## Finding a crystal with the wanted volume per atom among crystals of space group P4mm

We search 14 crystals of space group P4mm for one with a volume per atom of 13.99 Å³, within 0.70 Å³, and calculate each candidate in turn with PBE in VASP. Below, each candidate comes with its known mean atomic mass.

```
candidate	mean atomic mass (u)
HfW2Te2	160.3
LiS3	25.8
DyGe3P	82.3
CrSiS	37.4
B2SbI3	87.3
C	12.0
MgBe	16.7
Ge3Sn2	91.1
GaInO	66.8
TiHg3Sb2	148.9
Ti3AlB3	29.0
ScSi3	32.3
Al3B2As	29.6
Tb3YPb	154.6
```

Among crystals of space group P4mm, a higher mean atomic mass mostly goes with a larger volume per atom, according to earlier results. This guides which candidate we try.

1. Our first calculation, for TiHg3Sb2, yields 27.52 Å³.
2. The result is too high. Next comes CrSiS, whose mean atomic mass is lower at 37.4 u, and it yields 13.68 Å³.

This crystal meets the target of 13.99 Å³, so the search ends after two runs.